The question taken up next concerns ZrHfO4 (Cmmm): which strain along [001] under uniaxial stress gives it a transverse strain of 0.52 %, to within 0.05 %? It is settled by calculations with PBEsol in VASP 6.6.1. Calculations are available at -1.6, -0.8, +0.8 and +1.6 % and at no other settings.

At -0.8 %, the starting point, the result is 0.27 %.
The value so far is too low. Since a crystal that is stretched in one direction usually shrinks across it, the next setting is -1.6 %, which gives 0.54 %.
That is close enough to the target of 0.52 %, so no further run is needed.
By interpolation between the runs, a value of exactly 0.52 % lies at about -1.541 %.